The aim is a volume per atom of 13.374 Å³ for Ba2TiRuO6 (P4/mmm), within 0.006 Å³, by changing the strain along [001] under uniaxial stress. Each setting was calculated with MACE-MPA-0, using MACE. Since the calculations can only be done at 0, +0.8, +1.6 and +2.4 %, the question really comes down to which of these settings gets closest.

Starting at 0 %, the value is 13.300 Å³. The current result is too low, and stretching a crystal usually gives it more volume. Putting those two together, the next setting to try was +0.8 %. It gave 13.336 Å³. A straight line through the last two runs reaches the target at about +1.64 %. The nearest setting available is +1.6 %, which gives 13.376 Å³. This result is within the tolerance, which ends the search.